Goal: find the biaxial strain in the (110) plane at which AgGaS2 (I-42d) has a strain normal to the plane of 1.695 % (±0.200 %). All runs used r2SCAN in VASP 6.6.1. Runs are only available at -1.6, -0.8, +0.8 and +1.6 %.

Starting at +1.6 %: -1.444 %. The value is too low, and since a crystal that is stretched in a plane usually gets thinner across it, the next run uses +0.8 %. It gives -0.736 %.

A linear estimate from the last two runs points to about -1.95 %, so I ran the nearest setting, -1.6 %: 1.563 %. Close enough to 1.695 %, so that ends the search after three runs.